The aim was to identify, among 13 films with (100) faces, a crystal whose ionisation energy equals 5.8 eV to within 0.1 eV. Calculations at the RPBE level were run with VASP for one candidate at a time. Structural relaxation had been performed with PBEsol before the calculations reported here.

The candidates are listed below together with their band gap, taken from earlier calculations.

```
candidate       crystal structure             film  band gap (eV)
YScO3(100)                   C2/m           17.5 Å           3.85
NbGaO4(100)                  C2/m           17.9 Å           3.35
HfO2(100)                  Pca2_1           10.4 Å           4.23
SiGeSn(100)                  Ima2  4.1 Å, H-capped           1.90
ZnCdF4(100)                  Cmmm           13.9 Å           2.75
Al3Ga2Sb5(100)                 C2           19.4 Å           0.56
Zn2HgSe3(100)                Imm2            8.2 Å           1.42
CdHgS2(100)                Pmn2_1            4.2 Å           1.97
TiO2(100)                P4_2/mnm            6.9 Å           2.15
GaInO3(100)                  C2/m           12.7 Å           1.97
GeO2(100)                P4_2/mnm           11.1 Å           2.11
BaCa2As2(100)              Cmc2_1            9.3 Å           0.55
Nb2O5(100)                   Pmmn            9.5 Å           2.06
```

For films with (100) faces, it was found earlier that the ionisation energy is mostly higher where the band gap is larger. This trend is used in selecting candidates.

Al3Ga2Sb5(100) was calculated first, yielding an ionisation energy of 4.5 eV. The value falls short of the target. Accordingly, Zn2HgSe3(100), whose band gap is larger at 1.42 eV, was calculated next and yielded 5.5 eV. A linear estimate from the last two results indicated a band gap of about 1.68 eV. The nearest remaining candidate, SiGeSn(100) (1.90 eV), yielded 4.9 eV. For SiGeSn(100), the deviation from the target increased, in contradiction to the rule of thumb. Factors other than the band gap must contribute, and further candidates were considered. Since the last result was too low, a candidate with a larger band gap was taken. For ZnCdF4(100) (2.75 eV), 8.2 eV was obtained. The value exceeds the target. Accordingly, CdHgS2(100), whose band gap is smaller at 1.97 eV, was calculated next and yielded 5.8 eV. The target of 5.8 eV is met by CdHgS2(100), with 5.8 eV. The search required five runs.